How the biaxial strain in the (001) plane must be set to reach the wanted volume per atom in Sr (bcc)

The volume per atom of Sr (bcc) is to be brought to 51.0 Å³, within 0.1 Å³, by choosing the biaxial strain in the (001) plane. Each run is a PBEsol calculation in Quantum ESPRESSO. The available settings are -0.8, 0, +0.8 and +1.6 %. Runs cannot be performed anywhere else.

A first calculation at 0 % yields 51.2 Å³.

The current result is too high. Given that stretching a crystal usually gives it more volume, -0.8 % is the sensible next choice, and it yields 51.0 Å³. That lies within the tolerance, and the search is complete after two runs.